Selection from crystals of space group I4/mmm that contain gold by density of states near the Fermi level

The density of states near the Fermi level was to come to 0.55 states/eV per atom, within 0.01 states/eV per atom, for one of 8 crystals of space group I4/mmm that contain gold. The candidates were calculated singly with PBE in SIESTA. The crystal structures had been relaxed with PBEsol beforehand. The candidates, with their mean atomic mass as already known:

| candidate | mean atomic mass (u) |
|---|---|
| HfAu2 | 190.81 |
| ScAu2 | 146.30 |
| AgAuSn | 141.18 |
| Hf2Au | 184.65 |
| CuAuSn | 126.41 |
| MnAu2 | 149.63 |
| TiAu2 | 147.27 |
| ZrAu2 | 161.72 |

The choice was guided by earlier results for crystals of space group I4/mmm that contain gold, in which a higher mean atomic mass mostly went with a higher density of states near the Fermi level.

The search began with CuAuSn, which gave 0.30 states/eV per atom.

Since the value fell short of the target, ZrAu2, with its higher mean atomic mass of 161.72 u, was taken next, giving 0.56 states/eV per atom.

That result was within the tolerance, and the search among the crystals ended with this one.